Target: longitudinal speed of sound of K4ZnP2 (R-3m) at 3.584 km/s ± 0.030 km/s. Variable: share of K replaced by Rb. Method PET-MAD-S 1.6, program UPET. Runs are available only at 25, 50, 75 and 100 %.

Start at 50 %. Result: 3.408 km/s. To see which way to go from a value that is too low, run at 25 %. It gives 3.592 km/s. The result is close enough to 3.584 km/s. Search ends. Interpolated setting for exactly 3.584 km/s: about 26.1 %.